This search covers 13 crystals that contain boron. The target is a Young's modulus of 308.65 GPa, within 20.00 GPa. PBEsol calculations in GPAW are run for one candidate at a time.

The formation energy of each candidate is known from earlier calculations. The values are listed below.

\begin{tabular}{lr}
\hline
candidate & formation energy (eV/atom) \\
\hline
LaB6 (Pm-3m) & -0.560 \\
BAs (wurtzite) & -0.021 \\
B3SbAs2 (I-4m2) & 0.147 \\
LuBSe3 (R-3c) & -0.804 \\
ScHfB4 (Immm) & -1.006 \\
B4Sb2AsP (I-42m) & 0.143 \\
BP (wurtzite) & -0.430 \\
GaCu2BSe4 (I-4) & -0.287 \\
TaNbB2 (Amm2) & -0.867 \\
B2PN (P3m1) & -0.319 \\
LuB6 (Pm-3m) & -0.273 \\
BN (wurtzite) & -1.339 \\
InBAsP (R3m) & 0.123 \\
\hline
\end{tabular}

Among crystals that contain boron, a higher formation energy mostly goes with a lower Young's modulus. The search uses this rule to choose the next candidate.

Candidate one is B3SbAs2. Its calculated Young's modulus is 256.60 GPa. The result falls short of the target. So we choose BAs, whose formation energy is lower at -0.021 eV/atom. Its result is 299.30 GPa. The tolerance is met by this crystal. The search took two runs in total.